# Selecting from crystals of space group C2 by formation energy

Which of 12 crystals of space group C2 has a formation energy of -0.9409 eV/atom, within 0.1000 eV/atom? The formation energy is calculated with MACE-MPA-0 in MACE 0.3.16, one candidate at a time. Earlier calculations give the following mean nearest-neighbour distance for the candidates.

| candidate | mean nearest-neighbour distance (Å) |
|---|---|
| NiCu4Sn | 2.59 |
| NaGaSiGeO6 | 1.78 |
| Ti2SnO6 | 1.84 |
| HfZnSi2O7 | 1.71 |
| Al2Ag2Se3S | 2.42 |
| AlCuSb2P2 | 2.41 |
| Ti2GaSeS2 | 2.48 |
| Y2Sc4AlGa3In2N12 | 2.15 |
| Ge5Sn2Pb3 | 2.69 |
| Si3Ge3N8 | 1.78 |
| Si2SnCO8 | 1.57 |
| YSc2Al2GaN6 | 2.10 |

Earlier results for crystals of space group C2 show that those with a larger mean nearest-neighbour distance mostly have a higher formation energy. This guides the choice here. The first candidate is Si2SnCO8. Its formation energy comes out at -2.0408 eV/atom. Below the target. A larger mean nearest-neighbour distance is tried with Ti2SnO6 (1.84 Å), which gives -2.6100 eV/atom. Against the rule of thumb, Ti2SnO6 moved the result away from the target, so mean nearest-neighbour distance alone does not decide. The search continues. To bring the value up, Al2Ag2Se3S follows, whose mean nearest-neighbour distance of 2.42 Å is larger. Result: -0.6595 eV/atom. Joining the last two results by a straight line points to a mean nearest-neighbour distance of about 2.34 Å. Among the rest, AlCuSb2P2, at 2.41 Å, is closest. Its result is 0.0304 eV/atom. For AlCuSb2P2, the result moved away from the target. Mean nearest-neighbour distance does not tell the whole story, so the search continues. Since the value exceeds the target, the next candidate should have a smaller mean nearest-neighbour distance. The choice falls on YSc2Al2GaN6 (2.10 Å), which gives -1.2164 eV/atom. The last two results, on a straight line, call for a mean nearest-neighbour distance near 2.17 Å. Y2Sc4AlGa3In2N12 comes closest with 2.15 Å and gives -0.9329 eV/atom. The match to -0.9409 eV/atom identifies this crystal as the one sought. Six runs were made in all.